### Crystals that contain titanium: screening by minimum direct gap

Which of these 10 crystals that contain titanium reaches a minimum direct gap of 1.352 eV within 0.100 eV? Running them in turn with PBE in SIESTA. Geometry came from an earlier relaxation with LDA, not with the method used here.

Mean atomic mass for all candidates, known beforehand:

| candidate | mean atomic mass (u) |
|---|---|
| Ti3SiC4 (P-43m) | 27.5 |
| TiGe3C4 (P3m1) | 39.2 |
| Hf4TiSi2SnO16 (P-4m2) | 49.7 |
| Ba2HfTiO6 (P4/mmm) | 59.7 |
| BaSrTi2O6 (P4/mmm) | 41.7 |
| ZrHf4TiSi2O16 (P-4m2) | 48.6 |
| Sr2CaTi3O9 (Cmmm) | 33.5 |
| Ti3SnC4 (P-43m) | 38.8 |
| TiTl4SnF12 (P-3m1) | 67.3 |
| Mg2TiO4 (P4_122) | 22.9 |

We pick using a trend seen before in crystals that contain titanium. Those with a higher mean atomic mass mostly have a larger minimum direct gap. The trend is not assumed beyond crystals that contain titanium.

First calculation, TiGe3C4: 1.512 eV.

Over target, so lower mean atomic mass next. Candidate Ti3SnC4, mean atomic mass 38.8 u. Result: 1.385 eV.

That matches the target of 1.352 eV. This is the crystal we looked for.